# Finding a target volume per atom among crystals of space group Pm that contain arsenic

The aim is to find, among 10 crystals of space group Pm that contain arsenic, one with a volume per atom of 24.9 Å³ (tolerance 0.5 Å³). Each candidate is calculated in turn with MACE-MPA-0 in MACE. For guidance, the known mean atomic mass of every candidate is listed below.

| candidate | mean atomic mass (u) |
|---|---|
| In6As4PN | 86.13 |
| TaBiAs2O10 | 49.98 |
| AlGaIn2As3N | 70.64 |
| Al2BiAsO6 | 43.39 |
| Ta6AsCN4 | 102.39 |
| Sb3As5Te6 | 107.53 |
| Al4SbAs2P | 51.31 |
| AlGa3As2P2 | 55.99 |
| Al2Ga2SbAs3 | 67.49 |
| AlBSbAs | 58.62 |

Previous results for crystals of space group Pm that contain arsenic say that a higher mean atomic mass mostly means a larger volume per atom, at least within this group. The search relies on that. Starting with Al2BiAsO6, the volume per atom comes out as 12.0 Å³. The result is too low. In6As4PN, whose mean atomic mass is 86.13 u and so higher, gives 26.3 Å³. Above target, so the next candidate has a lower mean atomic mass: Al2Ga2SbAs3 at 67.49 u. It gives 24.8 Å³. This crystal meets the target within the tolerance. Total: three runs.